For V5SiB2 (I4/mcm), we vary the strain along [001] under uniaxial stress and calculate the uniaxial stress with PBEsol in VASP 6.6.1 until it meets 7.5 GPa, within 0.8 GPa. We can run calculations only at -2, -1, +1 and +2 %.

The search begins at +1 %, with a result of 3.7 GPa.

The current result is too low, and more stretching needs more tensile stress. The next run therefore uses +2 % and yields 7.2 GPa. The target of 7.5 GPa is met within the tolerance, so no further run is needed.